The biaxial strain in the (001) plane that gives GeSnO4 (P2/c) a chosen strain normal to the plane

At which biaxial strain in the (001) plane does the strain normal to the plane of GeSnO4 (P2/c) reach 1.7 %? A deviation of 0.2 % is allowed. The runs use PBE in VASP 6.6.1. The settings at which a calculation may be performed are restricted to -2, -1, +1 and +2 %.

The search begins at +2 %. There the value is -1.5 %. So far the result was too low. It is known that a crystal that is stretched in a plane usually gets thinner across it. That pointed to -1 % as the next setting. The run gave 0.8 %. Draw a straight line through the last two results. It meets the target near -2.2 %. The closest setting is -2 %, which gives 1.6 %. The value is close enough to the target. No further runs are needed.